Which of 12 crystals of space group P3m1 has a minimum optical phonon frequency of 104.64 cm⁻¹, within 3.00 cm⁻¹? I calculated the minimum optical phonon frequency for one candidate at a time, using PET-OMAD-S+D3(BJ) in UPET.

The candidates and their known mean atomic masses are as follows.

```
candidate    mean atomic mass (u)
Zn5CdTe3Se3                    88
MgZnHgS3                       64
Zn2NCl                         45
MgCdHgS3                       72
InAlSb2                        96
YAlO3                          33
GaInSb2                       107
Sc2Al3GaN6                     27
AlGaInP3                       51
Mg6TeSe3S2                     48
AlGa2As2P                      58
YAgSe2                         89
```

Earlier results for crystals of space group P3m1 show that those with a higher mean atomic mass mostly have a lower minimum optical phonon frequency. I used this to choose the candidates.

Mg6TeSe3S2 comes first. The calculation gives 24.47 cm⁻¹. Since the value is too low, the next choice is Sc2Al3GaN6, whose mean atomic mass is lower at 27 u. The result is 106.27 cm⁻¹. This crystal is the one being sought, so the search ends after two runs.